### Searching crystals that contain bismuth for a target formation energy

We look for a crystal with a formation energy of 0.357 eV/atom, give or take 0.070 eV/atom, among 9 crystals that contain bismuth. The formation energy is computed for one candidate after another, with r2SCAN in the unnamed code. Below is the mean atomic mass for all candidates, known before the search starts.

| candidate | mean atomic mass (u) |
|---|---|
| BaBiO3 (C2/m) | 79 |
| BiBrO (Pnma) | 102 |
| Bi4SbIO4 (C2/m) | 115 |
| Pb4Bi2O (I4/mmm) | 180 |
| TaNbBi2 (Imm2) | 173 |
| ZnBiAsSe (R3m) | 107 |
| Sr2Ca2Bi2O (Imm2) | 98 |
| ScBiSeO2 (Cmcm) | 73 |
| Al2GaBiAs2 (P3m1) | 80 |

To pick the next candidate, it helps that in earlier results for crystals that contain bismuth, those with a higher mean atomic mass mostly had a higher formation energy.

1. To start, we calculate Al2GaBiAs2 and get −0.296 eV/atom.
2. That is too low, so a crystal with a higher mean atomic mass is next: ZnBiAsSe, whose mean atomic mass is 107 u. It gives −0.326 eV/atom.
3. This time the rule of thumb did not hold: ZnBiAsSe took us further from the target. So the mean atomic mass is not all that matters here. The search goes on. Since the result is too low, the search turns to Bi4SbIO4, whose mean atomic mass is higher at 115 u. Its result is −0.890 eV/atom.
4. With Bi4SbIO4, the result went the wrong way despite the rule of thumb. The mean atomic mass is not the whole story, but we continue. We were below the target. Following the rule of thumb, we tried TaNbBi2, whose mean atomic mass of 173 u is higher. The result was 0.404 eV/atom.

This crystal meets the requirement, which finishes the search after four runs.